For Ba2NbInO6 (P4/mmm), the strain normal to the plane depends on the biaxial strain in the (001) plane. Runs with PBE in Quantum ESPRESSO find the biaxial strain in the (001) plane that gives 0.439 %, within 0.080 %. The available settings are -1, -0.5, +0.5 and +1 %. No other setting can be run.

The first run, at −1 %, gives 0.794 %. The value is too high. We know that a crystal that is stretched in a plane usually gets thinner across it. So we move to −0.5 %. The result is 0.385 %. This is within the tolerance. The search ends. Interpolating between runs, the setting for exactly 0.439 % is about −0.566 %.